I looked for a change in volume per atom of -1.4 %, within 0.1 %, among 10 selenium-doped crystals. Each candidate was calculated in turn, using PET-MAD-S 1.6 in UPET. Earlier calculations give the distance to the site's neighbours for each candidate:

| candidate | crystal structure | defect | mean distance to neighbours (Å) |
|---|---|---|---|
| InBP2 | R3m | Se-doped, cell of 28 atoms | 2.063 |
| ScS | R-3m | Se-doped, +3% biaxial strain in the (111) plane, cell of 32 atoms | 2.727 |
| B6AsP5 | Cm | Se-doped, cell of 24 atoms | 2.089 |
| Cs2TeI6 | Fm-3m | Se-doped, cell of 36 atoms | 2.842 |
| TaN | WC type | Se-doped, cell of 36 atoms | 2.406 |
| AlBAs2 | I2_12_12_1 | Se-doped, cell of 32 atoms | 2.271 |
| Ga3AsPN | P3m1 | Se-doped, cell of 24 atoms | 2.480 |
| Cu3AsS4 | Pmn2_1 | Se-doped, cell of 32 atoms | 2.399 |
| SrCu4As2 | R-3m | Se-doped, cell of 28 atoms | 2.508 |
| Zr6FeTe2 | P-62m | Se-doped, cell of 27 atoms | 2.928 |

Among selenium-doped crystals, a larger distance to the site's neighbours mostly goes with a smaller change in volume per atom. That guides the choice here.

Se-doped Ga3AsPN came first, with a result of 2.2 %.

That is too high, so I picked a crystal with a larger distance to the site's neighbours: Se-doped Zr6FeTe2, at 2.928 Å. It gave -1.4 %.

That matches -1.4 % within the tolerance. This is the one. It took two runs.